The mean nearest-neighbour distance of crystals of space group P6_3/mmc that contain tellurium: a targeted search

The target is a mean nearest-neighbour distance of 2.929 Å, within 0.020 Å, among 9 crystals of space group P6_3/mmc that contain tellurium. The mean nearest-neighbour distance is obtained for one candidate at a time from r2SCAN calculations in GPAW. The known mean atomic masses of the candidates are listed in the table below.

\begin{tabular}{lr}
\hline
candidate & mean atomic mass (u) \\
\hline
BiTe & 168.29 \\
SrTiTe3 & 103.66 \\
CsTaTe3 & 139.33 \\
Zr2TeC & 80.51 \\
SnTe & 123.16 \\
KAuTe & 121.22 \\
PbTe & 167.40 \\
HgTe & 164.09 \\
CuTe & 95.57 \\
\hline
\end{tabular}

In earlier results for crystals of space group P6_3/mmc that contain tellurium, the mean atomic mass and the mean nearest-neighbour distance mostly rise together: a higher mean atomic mass goes with a larger mean nearest-neighbour distance. This is used to select candidates.

The first crystal calculated is SnTe, with the result 3.111 Å. This is too high, so a crystal with a lower mean atomic mass is taken next: CuTe, whose mean atomic mass is 95.57 u. It gives 2.532 Å. A straight line through the last two results puts the target at a mean atomic mass of about 114.49 u. Of the remaining candidates, KAuTe comes nearest (121.22 u), and it gives 3.034 Å. The result lies above the target. Moving to a lower mean atomic mass, the next candidate is SrTiTe3, at 103.66 u, and it gives 2.969 Å. The search ends here without a match. Taken together with the guiding rule, the results so far place the mean atomic mass of the wanted crystal between 95.57 u and 103.66 u, yet none of the untried candidates falls in this interval. The closest result, obtained after four runs, was that of SrTiTe3, at 2.969 Å.